At which strain along [010] under uniaxial stress does the transverse strain of Sc4In3N7 (C2/m) come to 0.634 %, within 0.060 %? Calculations with PBE in the unnamed plane-wave code answer this. Runs are available only at the following settings: -2, -1, +1 and +2 %.

A first run at −1 % yields 0.296 %. So far the result is too low. It is known that a crystal that is stretched in one direction usually shrinks across it, which points the search toward −2 %. That run gives 0.610 %. That is within the tolerance, so the search ends here.